Goal: among 14 crystals of two elements, one with a band gap of 2.7 eV, within 0.2 eV. I run r2SCAN+rVV10 in the unnamed code on the candidates one after the other. The mean atomic mass is already known for every candidate and is listed below.

```
candidate    structure  mean atomic mass (u)
KF           CsCl type                 29.05
LuN          rock salt                 94.49
AgCl         CsCl type                 71.66
BN            wurtzite                 12.41
GdN          rock salt                 85.63
SiS2             I-42d                 30.74
CeO2         CdI2 type                 57.37
CaCl2         P4_2/mnm                 36.99
TeO2        P2_12_12_1                 53.20
CuF2            P2_1/c                 33.85
Ta2O5             Pbam                 63.13
Si3N4           P6_3/m                 20.04
BeS        zinc blende                 20.54
LaTe         rock salt                133.25
```

Among crystals of two elements, a higher mean atomic mass has mostly gone with a smaller band gap in earlier results, so I let that guide the choice.

The first candidate is AgCl, and its band gap comes out as 1.2 eV. The result is below the target, so I picked CeO2, with a lower mean atomic mass of 57.37 u. Result: 2.5 eV. The result for CeO2, 2.5 eV, is close enough to 2.7 eV. That took two runs.